## Tuning the band gap of CsH (CsCl type) by biaxial strain in the (111) plane

The aim is to find the biaxial strain in the (111) plane that gives CsH (CsCl type) a band gap of 2.72 eV, to within 0.01 eV. Runs with vdW-DF-C09 in SIESTA settle the question. Runs are available only at the following settings: 0, +1, +2 and +3 %.

A first run at 0 % yields 2.74 eV. Since the first value, taken at one end of the available settings, was too high, the remaining candidates all lie on a single side. Next comes +1 %, and it gives 2.72 eV. That falls within the tolerance, which completes the search in two runs.